**Search over biaxial strain in the (0001) plane for a set band gap in AlP (wurtzite)**

At what biaxial strain in the (0001) plane does the band gap of AlP (wurtzite) reach 1.968 eV, within 0.008 eV? Calculations with PBE in FLEUR MaX-R8.1 answer this. The geometries used here come from an earlier relaxation with PBEsol. The choice of setting is limited to -1, 0, +1 and +2 %.

The search starts at 0 %. The result there is 1.944 eV. This is too low. One run does not show which way to go, so a second run is made at -1 %. It gives 1.963 eV. That is within the allowed distance from 1.968 eV. The search is complete.